Candidates for a given band gap among crystals of two elements

Among 12 crystals of two elements, a crystal with a band gap of 2.98 eV, within 0.20 eV, is sought. Candidates are calculated one after the other with PBE0 in the unnamed code. The crystal structures had been relaxed with PBEsol before these calculations were made. The table below lists the known mean atomic mass of each candidate.

| candidate | structure | mean atomic mass (u) |
|---|---|---|
| Cu2O | Pn-3m | 48 |
| AlP | zinc blende | 29 |
| Sb2O3 | P-3m1 | 58 |
| MgO | rock salt | 20 |
| ZnS | NiAs type | 49 |
| MgO | P6_3/mmc | 20 |
| ZnS | P6_3mc | 49 |
| Sn3N4 | P31c | 59 |
| As2O3 | P-3m1 | 40 |
| Si2Sn | I4_1/amd | 58 |
| GeO2 | rutile | 35 |
| BaH2 | Pnma | 46 |

For crystals of two elements, it is known from earlier results that a higher mean atomic mass mostly goes with a smaller band gap. Candidates are chosen with this in mind.

1. A first calculation was made for Sb2O3, giving 1.71 eV.
2. The value is too low. The search moves to a lower mean atomic mass. For Cu2O, with 48 u, the result is 2.83 eV.

With this result, the crystal sought is identified, and the search is stopped.